# Which of the crystals that contain indium has the required bulk modulus

The aim is to find, among 10 crystals that contain indium, one with a bulk modulus of 141.32 GPa to within 5.00 GPa. Each candidate was calculated in turn with PBE in the unnamed code.

The table gives the formation energy of each candidate, taken from earlier calculations.

\begin{tabular}{lr}
\hline
candidate & formation energy (eV/atom) \\
\hline
Y2Sc3In3N8 (Cmm2) & -0.96 \\
AlGa4InAs6 (C222) & -0.35 \\
Ga3In2As5 (C2) & -0.30 \\
GaIn2BiSb2 (Cm) & -0.08 \\
Al2In3P5 (R3m) & -0.37 \\
Y2Al3In3N8 (Cmm2) & -0.72 \\
AlIn2As2P (Imm2) & -0.32 \\
Sc3Ga2InN6 (R3) & -0.91 \\
AlIn7As2P6 (C2) & -0.28 \\
Al2Ga3InN6 (Cm) & -0.62 \\
\hline
\end{tabular}

Going by earlier results for crystals that contain indium, candidates with a higher formation energy should mostly have a lower bulk modulus, so the choice is made on that basis. We began with Al2In3P5, which gives 67.64 GPa. Since the value falls short, we chose Y2Al3In3N8, with a lower formation energy of −0.72 eV/atom, and obtained 136.20 GPa. The result is below the target, so we moved to Sc3Ga2InN6, whose formation energy is lower at −0.91 eV/atom. It gives 140.39 GPa. This crystal matches the target of 141.32 GPa, and the search stops.